Using GFN1-xTB in tblite, I calculate the maximum zone-centre phonon frequency without LO shift of 13 crystals of space group Pm one at a time until one gives 354 cm⁻¹ within 20 cm⁻¹.

The bulk modulus of each candidate is known from earlier calculations and is listed below.

| candidate | bulk modulus (GPa) |
|---|---|
| Si5PbN8 | 144.9 |
| Si5SnN8 | 147.2 |
| Al6SbAsP4 | 68.2 |
| Si5SnC6 | 196.9 |
| HfSi5N8 | 163.0 |
| Al7GaP8 | 66.2 |
| Si5Ge6Sn | 74.0 |
| AlGa5As6 | 50.8 |
| AlGa5SbAs5 | 58.0 |
| ScGa3In4N8 | 87.2 |
| AlGa5As5N | 60.8 |
| ZrSi5N8 | 153.2 |
| Co3PdSi4 | 161.9 |

Among crystals of space group Pm, those with a higher bulk modulus have mostly shown a higher maximum zone-centre phonon frequency without LO shift in earlier results. I relied on this when selecting candidates. My first calculation is for AlGa5As5N and gives 387 cm⁻¹. That is too high, so I take a crystal with a lower bulk modulus next: AlGa5SbAs5, with 58.0 GPa. It gives 345 cm⁻¹. This is the crystal I was looking for.